## The formation energy of crystals of four elements and the search for a target value

Which of 10 crystals of four elements has a formation energy of -0.3246 eV/atom, within 0.0200 eV/atom? We calculated the formation energy with PBEsol in Quantum ESPRESSO, one candidate at a time.

The table below lists the mean nearest-neighbour distance of each candidate from earlier calculations.

| candidate | mean nearest-neighbour distance (Å) |
|---|---|
| Co2W2BP (Pmn2_1) | 2.2250 |
| AlB2P2N (Imm2) | 1.8694 |
| CsLi2CuS2 (P-6m2) | 2.8389 |
| Ti2TaNbN4 (R3m) | 2.1299 |
| ZnCdSnTe3 (P3m1) | 2.7734 |
| LiAl2CuPd4 (R-3m) | 2.5778 |
| LiInPtPb (F-43m) | 2.9037 |
| CsYNi4As4 (C2/m) | 2.4617 |
| TiNb3Al2Ru6 (P-3m1) | 2.6463 |
| MgSi2GeN4 (I-4) | 1.8697 |

Earlier results for crystals of four elements show that those with a larger mean nearest-neighbour distance mostly have a higher formation energy. We used this to guide the choice. We began with Co2W2BP, which gives -0.4904 eV/atom. The value is too low. The next candidate, LiAl2CuPd4, has a larger mean nearest-neighbour distance of 2.5778 Å and gives -0.7214 eV/atom. With LiAl2CuPd4, the value moved away from the target. The mean nearest-neighbour distance is therefore not all that matters, and we continued the search. To raise the result, we chose LiInPtPb, whose mean nearest-neighbour distance is larger (2.9037 Å). This gives -0.3321 eV/atom. It is therefore the crystal we were looking for. The search took three runs.